Question: which of 9 crystals of space group P3m1 that contain nitrogen has a minimum direct gap of 1.1 eV, within 0.1 eV? The minimum direct gap is calculated with r2SCAN in the unnamed code, one candidate at a time.

For every candidate, the mean atomic mass is already known. It is listed below.

| candidate | mean atomic mass (u) |
|---|---|
| GaInB2N4 | 33 |
| YAl2Ga3N6 | 36 |
| YAl2N3 | 31 |
| Ga5InN6 | 46 |
| GaIn5N6 | 61 |
| Ga3InN4 | 48 |
| MgZrN2 | 36 |
| Y2AlGaN4 | 41 |
| AlGaBN3 | 25 |

For crystals of space group P3m1 that contain nitrogen, earlier results indicate that the minimum direct gap is mostly smaller where the mean atomic mass is higher. The search uses this to decide which candidate to try. First candidate: GaInB2N4, with 1.3 eV. Above the target. A higher mean atomic mass is needed, so YAl2Ga3N6 comes next, with 36 u. Its result is 2.6 eV. YAl2Ga3N6 goes against the rule of thumb. Its result is further from the target. The mean atomic mass alone does not decide. The search continues. We need a lower value and therefore a higher mean atomic mass. The next candidate, Ga3InN4 (48 u), yields 1.1 eV. This is the one that was looked for, with the target of 1.1 eV met.